The question is at which biaxial strain in the (0001) plane the mean nearest-neighbour distance of MnCoGe (P6_3/mmc) reaches 2.4152 Å, within 0.0020 Å. Calculations with PET-OMat-S in UPET answer it. Calculations are available only at -2, -1, 0, +1 and +2 %, so the answer must be chosen from these settings.

At 0 %, the starting point, the result is 2.4245 Å.

The value so far is too high. Since stretching a crystal usually moves its atoms apart, the next run uses -1 %, which gives 2.4165 Å.

This agrees with the target of 2.4152 Å within the tolerance, so the search ends after two runs.